The study seeks the share of Cu replaced by Ag at which Cu3Rh (Cmmm) has a lattice parameter a of 5.2551 Å, within 0.0200 Å. We run PBEsol in Quantum ESPRESSO to find it. Runs are available at 0, 33.3, 66.7 and 100 % and at no other setting.

Our first run uses 66.7 % and returns 5.4740 Å. The result is too high. One point does not fix the direction, so we test 0 %, which yields 5.2023 Å. The target lies between the results at 0 % and 66.7 %, so we run at 33.3 %, between them. It gives 5.2905 Å. The search ends without a suitable setting. The target of 5.2551 Å lies between the results for 0 % and 33.3 %, which are neighbours, but neither falls within the tolerance. The closest is 33.3 %, with 5.2905 Å, and a straight line between the two results reaches the target at about 20 %.